**Search for the pressure that gives SiGe (P-6m2) the wanted density**

Calculations with GFN1-xTB (tblite) were used to establish which pressure brings the density of SiGe (P-6m2) to 3.702 g/cm³, with a tolerance of 0.004 g/cm³. Only the settings 0, 0.5, 1, 1.5 and 2 GPa were accessible in the calculations.

Starting at 0 GPa, the calculation yields 3.634 g/cm³.

It is known that pressure raises the density. With the current value too low, 0.5 GPa is chosen next and yields 3.657 g/cm³.

A straight line through the last two runs reaches the target at about 1.48 GPa. The nearest available setting is 1.5 GPa, which gives 3.701 g/cm³.

With 3.701 g/cm³ at 1.5 GPa, the target is met after three runs.